We want to know at what pressure the lattice parameter c of InCuSe2 (P-4m2) comes to 5.7094 Å, give or take 0.0030 Å. To find out, we run PBEsol in ABINIT. The available settings are 0, 0.5, 1, 1.5 and 2 GPa. Nothing in between can be computed.

Our starting point is 1.5 GPa, with a result of 5.6962 Å.

We know that pressure usually shortens the lattice parameters. With the current value too low, that points towards 1 GPa, and the run there gives 5.7103 Å. That is close enough to 5.7094 Å, and the search ends after two runs.